Search over biaxial strain in the (0001) plane for a target mean nearest-neighbour distance in WN (WC type)

The aim is to find the biaxial strain in the (0001) plane for which WN (WC type) has a mean nearest-neighbour distance of 2.211 Å, with a tolerance of 0.001 Å. Each run is a calculation with optB88-vdW in CP2K 2026.2. Calculations are available only at the following settings: -1.2, 0, +1.2 and +2.4 %.

A first calculation at 0 % yields 2.201 Å. The value so far is too low. Since stretching a crystal usually moves its atoms apart, the next run moves to +2.4 %, which gives 2.215 Å. A straight line through the two latest points meets the target at roughly +1.7 %, so the next run is at the nearest available setting, +1.2 %. It yields 2.208 Å. For the settings available, 2.211 Å cannot be hit. It lies between the results of the neighbouring settings +1.2 % and +2.4 %, and neither is within the tolerance. The nearest result is 2.208 Å, from +1.2 %. Drawing a straight line between the two gives about +1.7 % for the target.